## Finding the pressure at which RuPbP2 (R3m) reaches a target lattice parameter c

Using GPAW 26.7.0 at the PBEsol level, I search for the pressure that brings the lattice parameter c of RuPbP2 (R3m) to 19.453 Å, with a tolerance of 0.070 Å. The settings available to me were 0, 2, 4, 6 and 8 GPa, and I have no results in between.

I begin at 0 GPa, where I find 20.541 Å. At this point my result was too high. It is known that pressure usually shortens the lattice parameters, so the next setting I chose was 2 GPa, and it yielded 20.193 Å.

A straight line through the last two runs reaches the target at about 6.3 GPa. The nearest available setting is 6 GPa, which gives 19.426 Å. This is close enough to 19.453 Å to meet the tolerance, and I stopped there.